**Finding the pressure that gives SrHfP2 (R-3m) a set Fermi velocity**

Goal: a Fermi velocity of 5.97 ×10⁵ m/s ± 0.01 ×10⁵ m/s for SrHfP2 (R-3m), by varying the pressure. Calculations: WC, FLEUR MaX-R8.1. All structures had been relaxed with PBEsol first. Runs can be made at 0, 0.5, 1, 1.5 and 2 GPa only.

Start at 0 GPa, which gives 5.92 ×10⁵ m/s. Since the first run, at an end setting, already gave a value that is too low, only one side is left. Next: 1 GPa, giving 6.02 ×10⁵ m/s. The last two runs, joined by a straight line, point to about 0.50 GPa. At 0.5 GPa, the closest available, the result is 5.97 ×10⁵ m/s. The target of 5.97 ×10⁵ m/s is met within the tolerance, and the search stops here.

Here are the runs in the order they were carried out.

| pressure (GPa) | mean Fermi velocity (×10⁵ m/s) |
|---|---|
| 0 | 5.92 |
| 1 | 6.02 |
| 0.5 | 5.97 |